The question is which of 13 crystals of space group P6_3/mmc has a volume per atom of 15.3 Å³, to within 0.7 Å³. Candidates are calculated one after the other with PBEsol in the unnamed code. For each candidate the mean atomic mass is known in advance, as listed below.

| candidate | mean atomic mass (u) |
|---|---|
| LuTaN2 | 96 |
| LiSnPb | 111 |
| InSiPb | 117 |
| NiCu3 | 62 |
| AlMo3C2 | 56 |
| Ba3BPO3 | 63 |
| Nb4VS8 | 52 |
| SnPb3 | 185 |
| BaRuO3 | 57 |
| SrTiO3 | 37 |
| SrCuAs | 75 |
| CsMgBr3 | 79 |
| CrP | 41 |

For crystals of space group P6_3/mmc, those with a higher mean atomic mass have mostly shown a larger volume per atom in earlier results. The choice of the next candidate follows this pattern. The calculation begins with SrCuAs and yields 21.6 Å³. Too high a value calls for a lower mean atomic mass. The candidate CrP, with 41 u, is calculated next and gives 15.0 Å³. This crystal is therefore the one sought, and the search ends.